The question is which of 12 crystals that contain arsenic has a maximum zone-centre phonon frequency without LO shift of 267.8 cm⁻¹, within 8.0 cm⁻¹. The maximum zone-centre phonon frequency without LO shift is calculated for one candidate at a time with LDA in Quantum ESPRESSO.

Here is the mean nearest-neighbour distance for each candidate, taken from earlier calculations:

```
candidate     structure  mean nearest-neighbour distance (Å)
Al2InAs3          I-4m2                                2.471
BAs               P-6m2                                1.935
Al2AsP            P-4m2                                2.382
Al3AsP2           I-4m2                                2.372
Li2AuAs         Heusler                                2.627
Al4AsP3             R3m                                2.361
NbAs             I4_1md                                2.591
InAs        zinc blende                                2.611
GaAlAs2          Pmc2_1                                2.430
In2AsP            I-42d                                2.546
TaAs             I4_1md                                2.580
ScNiAs     half-Heusler                                2.469
```

For crystals that contain arsenic, earlier results show that those with a larger mean nearest-neighbour distance mostly have a lower maximum zone-centre phonon frequency without LO shift. That helps decide which candidate to try next.

The first candidate, In2AsP, gives 324.2 cm⁻¹. Since the result is too high, I moved to a crystal with a larger mean nearest-neighbour distance, namely InAs (2.611 Å), which gives 214.6 cm⁻¹. A straight line through the last two results puts the target at a mean nearest-neighbour distance of about 2.579 Å. Of the remaining candidates, TaAs is closest, at 2.580 Å, and it gives 262.9 cm⁻¹. That is within tolerance, so this crystal is the answer to the search.